I wanted one of 12 crystals of space group P-6m2 with an effective electron mass of 0.77 mₑ, within 0.02 mₑ. The candidates were calculated one by one with rev-vdW-DF2 in VASP.

Here is the minimum direct gap for each candidate, taken from earlier calculations:

| candidate | minimum direct gap (eV) |
|---|---|
| W3MoSe8 | 1.24 |
| Ge3SnI8 | 1.85 |
| AlGaB2N4 | 1.87 |
| AlB3N4 | 2.39 |
| WSeS | 0.94 |
| AlB5P3N3 | 0.60 |
| WMo3S8 | 1.54 |
| B4AsN3 | 0.31 |
| MoSeS | 0.83 |
| Al2PN | 0.87 |
| WMo3O8 | 1.30 |
| GaB3P2N2 | 0.70 |

The earlier results for crystals of space group P-6m2 point to a trend: a larger minimum direct gap mostly goes along with a larger effective electron mass. That's what guides the choice here. AlB5P3N3 comes first, at 0.33 mₑ. Too low means going to a larger minimum direct gap. For AlGaB2N4 (minimum direct gap 1.87 eV) the result is 0.77 mₑ. It's within the tolerance, so this is the one. Total: two runs.